For V5SiB2 (I4/mcm), we search for the biaxial strain in the (001) plane that gives an in-plane stress of 5.87 GPa within 1.00 GPa, calculating each setting with r2SCAN in VASP 6.6.1. Keep in mind that calculations are available only at -2, -1, +1 and +2 %, so the answer has to be one of these settings.

At -2 %, the first calculation yields -11.78 GPa. So far the result is too low. Recall that more stretching needs more tensile stress. Following that, we try -1 % next and obtain -5.68 GPa. A straight line through the last two runs reaches the target at about +0.9 %. The nearest available setting is +1 %, which gives 5.24 GPa. This meets the target of 5.87 GPa within the tolerance, so no further runs are needed.

Below, the runs described above are listed in the order in which they were carried out.

```
strain (%)  in-plane stress (GPa)
-2                         -11.78
-1                          -5.68
1                            5.24
```